Target: a band gap of 3.566 eV for NbAlO4 (Cmmm), within 0.009 eV, set by strain along [001] under uniaxial stress. Runs use HSE06@PBE in GPAW. The crystal structures were relaxed beforehand with LDA. The choice of setting is restricted to 0, +1, +2 and +3 %.

The first run, at +1 %, gives 3.508 eV.

Too low. One run gives no direction, so a second is made at +2 %: 3.568 eV.

The result is within the tolerance, so the search stops here, after two runs.